## Finding a crystal with a chosen minimum direct gap among sheets that contain selenium

Among 16 sheets that contain selenium, one is sought whose minimum direct gap is 0.477 eV within 0.050 eV. Calculations with rev-vdW-DF2 in VASP 6.6.1 are run on one candidate after another. From earlier calculations, we already know the mean nearest-neighbour distance of every candidate. The table lists them.

```
candidate,form,mean nearest-neighbour distance (Å)
W3TeSe2S3,single layer,2.4835
Sc2GeTe2Se2,single layer,2.7203
Ga4Se3S,2 layers,2.4302
Ge2BiSbSe5,"parallel, Se over Se",2.8228
Ga3In3Se4S2,2 layers,2.4971
Pd2TeSe3,2 layers,2.4861
In6TeSe2S3,2 layers,2.6059
BiSbSe3,"turned 180°, Se over Sb",2.8777
Pb4TeSe2S,single layer,2.8308
InSe,single layer,2.6689
WMoTe2Se2,single layer,2.6024
W3Se2S4,2 layers,2.4426
W4Se7S,single layer,2.4990
AlIn2Se3,2 layers,2.5147
GeSn2Se3S3,2 layers,2.5693
GaInTeSe,2 layers,2.6129
```

The choice is guided by earlier results for sheets that contain selenium. There, crystals with a larger mean nearest-neighbour distance mostly had a smaller minimum direct gap.

Candidate one is Sc2GeTe2Se2, which gives 0.642 eV.

That is above the target. A crystal with a larger mean nearest-neighbour distance should help, so Ge2BiSbSe5 (2.8228 Å) is next, giving 0.614 eV.

That is too high, so next is a crystal with a larger mean nearest-neighbour distance. This is BiSbSe3, at 2.8777 Å, and it gives 0.463 eV.

This is the one. No further candidates are needed.